This search determined the strain along [001] under uniaxial stress at which the volume per atom of Al2GaInN4 (Cm) equalled 12.27 Å³ within 0.01 Å³, using PBE in VASP 6.6.1. At no setting other than 0, +1.5, +3 and +4.5 % was a run possible.

The search began at 0 %, where the calculation gave 12.17 Å³.

The result up to this point was too low. Because stretching a crystal usually gives it more volume, the setting was changed to +3 %. This gave 12.36 Å³.

A straight line through the last two runs reached the target at about +1.6 %. The nearest available setting, +1.5 %, gave 12.27 Å³.

This lay within the tolerance, and no further settings were tried.